Which of 12 crystals that contain zirconium has a density of 17.2 g/cm³, within 0.2 g/cm³? We calculate the density with EAM in LAMMPS, one candidate at a time.

The mean atomic mass of every candidate is already known:

```
candidate    structure  mean atomic mass (u)
Zr3Al3NiCu2      P-62m                    60
ZrTi         CsCl type                    70
Zr2Cu             C2/m                    82
ZrTi3         P6_3/mmc                    59
ZrAg              R-3m                   100
ZrAg         CsCl type                   100
ZrW6              Fmmm                   171
MgZr              R-3m                    58
ZrCo6Mo           Pmm2                    68
Zr2FeCo3          R-3m                    69
Zr3Cu4Pd         Im-3m                    79
ZrCu            P4/nmm                    77
```

For crystals that contain zirconium, earlier results link a higher mean atomic mass to a higher density in most cases. The search uses this to pick candidates. The first calculation treats ZrTi3 and yields 5.1 g/cm³. The value is too low. Next comes ZrW6, with a higher mean atomic mass of 171 u, and it gives 17.2 g/cm³. The result matches the target of 17.2 g/cm³ within the tolerance. This is the crystal the search looks for.